The aim is to find the pressure at which GeSb2S4 (R3m) has a maximum zone-centre phonon frequency without LO shift of 322 cm⁻¹, to within 1 cm⁻¹. Each run uses r2SCAN+rVV10 in the unnamed code. Results can be obtained at 0, 1.5, 3 and 6 GPa, but not at intermediate settings.

The search begins at 0 GPa, which gives 296 cm⁻¹.

A value too low at the extreme setting leaves settings on one side only. Of these, 1.5 GPa comes next. Its result is 302 cm⁻¹.

By a linear estimate from the two most recent runs, the target lies at about 6.5 GPa. At 6 GPa, the nearest available setting, the result is 322 cm⁻¹.

With the target at 322 cm⁻¹, the result falls within the tolerance. The search therefore stops.